Among 11 crystals that contain carbon, we seek one with a mean nearest-neighbour distance of 2.532 Å within 0.020 Å. The mean nearest-neighbour distance is calculated for one candidate at a time with PBEsol in GPAW.

For every candidate, the mean atomic mass is available beforehand and is summarized in the table.

```json
[
  {"candidate": "Si3Sn2C", "structure": "P3m1", "mean atomic mass (u)": 55.6},
  {"candidate": "Hf2TiC2O", "structure": "I4/mmm", "mean atomic mass (u)": 74.1},
  {"candidate": "TiCrCN", "structure": "Pmmm", "mean atomic mass (u)": 31.5},
  {"candidate": "TaNbC", "structure": "P3m1", "mean atomic mass (u)": 95.3},
  {"candidate": "KCdCClO3", "structure": "P-6m2", "mean atomic mass (u)": 35.3},
  {"candidate": "Si2SnCO8", "structure": "P-4m2", "mean atomic mass (u)": 26.2},
  {"candidate": "Ti4AlBiC2", "structure": "P-6m2", "mean atomic mass (u)": 56.4},
  {"candidate": "PbC", "structure": "R-3m", "mean atomic mass (u)": 109.6},
  {"candidate": "Hf5NbC3", "structure": "P31m", "mean atomic mass (u)": 113.5},
  {"candidate": "TaNb2CN2", "structure": "I4mm", "mean atomic mass (u)": 67.8},
  {"candidate": "Lu6AlGaC2", "structure": "P4/mmm", "mean atomic mass (u)": 117.1}
]
```

As earlier results for crystals that contain carbon show, candidates whose mean atomic mass is higher usually have a mean nearest-neighbour distance that is larger as well. The search is steered by this trend.

For the first candidate, TiCrCN, the calculation yields 2.065 Å. The value lies below the target. The next candidate, TaNbC, has a higher mean atomic mass of 95.3 u and gives 2.178 Å. With the result too low, Lu6AlGaC2 is selected for its higher mean atomic mass (117.1 u). Its calculated value is 2.526 Å. This identifies the crystal sought, and no further candidates need to be examined.